Target: a shear modulus of 59.8 GPa, within 3.0 GPa, among 14 crystals of two elements. Each candidate is calculated in turn with MACE-MPA-0+D3(BJ) in MACE.

Earlier calculations give the following values of mean nearest-neighbour distance for the candidates.

```json
[
  {"candidate": "ZnO (zinc blende)", "mean nearest-neighbour distance (Å)": 1.9915},
  {"candidate": "Sn3N4 (P6_3/m)", "mean nearest-neighbour distance (Å)": 2.0356},
  {"candidate": "SnC (zinc blende)", "mean nearest-neighbour distance (Å)": 2.1707},
  {"candidate": "InTe (P6_3/mmc)", "mean nearest-neighbour distance (Å)": 2.8140},
  {"candidate": "Lu2O3 (R-3c)", "mean nearest-neighbour distance (Å)": 2.1685},
  {"candidate": "InAs (wurtzite)", "mean nearest-neighbour distance (Å)": 2.6524},
  {"candidate": "HgSe (wurtzite)", "mean nearest-neighbour distance (Å)": 2.6813},
  {"candidate": "WS2 (R3m)", "mean nearest-neighbour distance (Å)": 2.4091},
  {"candidate": "InSe (P6_3/mmc)", "mean nearest-neighbour distance (Å)": 2.6596},
  {"candidate": "GaSe (P6_3mc)", "mean nearest-neighbour distance (Å)": 2.4493},
  {"candidate": "GeO2 (Fd-3m)", "mean nearest-neighbour distance (Å)": 1.7292},
  {"candidate": "NbN (I4_1md)", "mean nearest-neighbour distance (Å)": 2.2177},
  {"candidate": "GaSb (wurtzite)", "mean nearest-neighbour distance (Å)": 2.6491},
  {"candidate": "SrO (rock salt)", "mean nearest-neighbour distance (Å)": 2.5765}
]
```

Earlier results for crystals of two elements show that those with a larger mean nearest-neighbour distance mostly have a lower shear modulus. This was used to guide the choice.

HgSe is calculated first. Its shear modulus comes out as 9.6 GPa.

The result is too low, so a crystal with a smaller mean nearest-neighbour distance is taken next: NbN, with 2.2177 Å. It gives 179.2 GPa.

The last two results, joined by a straight line, point to a mean nearest-neighbour distance of about 2.5441 Å. Nearest among those left is SrO (2.5765 Å), which gives 61.0 GPa.

The target of 59.8 GPa is met by this crystal. The search is complete after three runs.